For Al5GaAs6 (Cm), the share of Al replaced by B is varied until the lattice parameter b is 3.597 Å within 0.030 Å. All runs use PBE in GPAW. No settings other than 0, 20, 60, 80 and 100 % are available for runs.

A first run at 20 % yields 3.940 Å. This is too high, and one run does not show which way to go. A second run at 80 % gives 3.578 Å.

The result is within the tolerance, and the search stops. Between the runs, 3.597 Å is reached at about 76.9 % by interpolation.